This search determines the pressure that brings the minimum optical phonon frequency of Lu2TlAg (Heusler) to 70.11 cm⁻¹ (tolerance 0.60 cm⁻¹). Each run is a PBEsol calculation in VASP 6.6.1. Runs are available only at 0, 1.5, 3, 4.5 and 6 GPa.

A first calculation at 0 GPa yields 66.65 cm⁻¹.

A run at one limit of the range gave a value that is too low. The search can only move inward from there. Next comes 3 GPa, with a result of 72.83 cm⁻¹.

From the last two runs, a straight line places the target at roughly 1.7 GPa, so the nearest available setting, 1.5 GPa, is run next and gives 70.00 cm⁻¹.

The search is complete after three runs, since this value is within the tolerance.